The task is to find, among 11 crystals of space group P3m1, one with a maximum zone-centre phonon frequency without LO shift of 692 cm⁻¹, to within 20 cm⁻¹. Each candidate needs its own PET-OMat-S calculation in UPET. The table gives the mean atomic mass, already known, for every candidate.

```
candidate	mean atomic mass (u)
Ga2NiAu	99
Si3C	24
Ni2CuPb	97
HfV2WN4	65
Al6AsP5	33
AlGaBAs3	55
Co9Cu5	61
Hg6Se5S	136
Ge2Pb3C	130
Al3Ga3BiAs5	73
SrAlCdSi2	57
```

The choice follows a trend from earlier results for crystals of space group P3m1. Where the mean atomic mass is higher, the maximum zone-centre phonon frequency without LO shift is mostly lower.

The first candidate is HfV2WN4, and its maximum zone-centre phonon frequency without LO shift comes out as 640 cm⁻¹.

That is too low, so the next candidate has a lower mean atomic mass: SrAlCdSi2, with 57 u. It gives 300 cm⁻¹.

The result for SrAlCdSi2 moves away from the target, against the rule of thumb, so the mean atomic mass is not all that counts. The search continues. To raise the value, you take Si3C, with a lower mean atomic mass (24 u), and obtain 686 cm⁻¹.

That matches the target of 692 cm⁻¹, and the search ends after three runs.